### The minimum direct gap of crystals of space group P-4m2: a screening for a target value

The search covers 15 crystals of space group P-4m2. The target is a minimum direct gap of 1.6 eV with a tolerance of 0.1 eV, and each candidate is calculated singly with r2SCAN in VASP. The crystal structures were relaxed beforehand with PBEsol.

For each candidate the mean atomic mass is known in advance, as listed below.

| candidate | mean atomic mass (u) |
|---|---|
| LuTaO4 | 69.99 |
| Cs2Pb2Br3Cl3 | 102.63 |
| Zr3TiO8 | 37.46 |
| AlB3N4 | 14.43 |
| Zr3HfO8 | 48.35 |
| Li4Ti2SiSnO10 | 23.90 |
| GaInAs2 | 83.60 |
| Li4Ti2SiPbO10 | 28.82 |
| BeHgS2 | 68.43 |
| ZrHfTi2O8 | 41.12 |
| Li4Ti2SiGeO10 | 21.34 |
| Zr2HfGeO8 | 46.80 |
| AlBN2 | 16.45 |
| Al2SbP | 51.67 |
| CdZnS2 | 60.48 |

In crystals of space group P-4m2, the minimum direct gap and the mean atomic mass have mostly varied in opposite directions in earlier results. The search relies on this tendency when choosing candidates. The search starts with Li4Ti2SiSnO10, which gives 4.1 eV. The target lies below this value. The next crystal should have a higher mean atomic mass, and BeHgS2, at 68.43 u, is chosen. Its result is 1.6 eV. The candidate BeHgS2 gives 1.6 eV and so meets the target of 1.6 eV. In all, two runs were made.